We search 9 crystals of space group R-3m that contain oxygen for one with a mean nearest-neighbour distance of 1.966 Å to within 0.010 Å, running PBEsol calculations in VASP one candidate at a time. For every candidate, the mean atomic mass is already known and listed here.

```
candidate   mean atomic mass (u)
Al2AsCNO                   28.48
ErNbO2                     73.04
Mn4CuO8                    31.64
Li4NiRu3O8                 32.35
Li2MgMn3O8                 23.64
Li2TaCo3O8                 35.69
InFe2O4                    41.50
KLaO2                      52.50
Mg2ZnCdO4                  36.30
```

Among crystals of space group R-3m that contain oxygen, a higher mean atomic mass has mostly gone with a larger mean nearest-neighbour distance in earlier results, which helps us decide what to try.

First up is KLaO2. Its mean nearest-neighbour distance is 2.543 Å. With the result above the target, the next choice is Li2MgMn3O8, which has a lower mean atomic mass of 23.64 u. Its result is 1.909 Å. From a straight line through the last two points, the target should sit at a mean atomic mass of about 26.23 u. Al2AsCNO, at 28.48 u, is the closest one left and gives 1.968 Å. This is close enough, so the search ends with this crystal after three runs.